This experiment determines, with rigid-ion Morse in LAMMPS, the pressure at which ZrSi3O8 (R3m) has a change in volume per atom within 0.07 % of -1.80 %. The available settings are limited to 0.5, 1, 1.5 and 2 GPa, and each run uses one of these.

Starting at 1.5 GPa, the calculation yields -1.36 %. The value exceeds the target, and one run does not show which way to go, so 1 GPa is tried next. It gives -0.91 %. On a linear estimate the target lies at about 1.99 GPa. Of the settings available, 2 GPa is nearest. It gives -1.79 %. This meets the target of -1.80 % within the tolerance, and the search stops here.

For reference, the complete set of runs is given below in the order of execution.

```
pressure (GPa),change in volume (%)
1.5,-1.36
1,-0.91
2,-1.79
```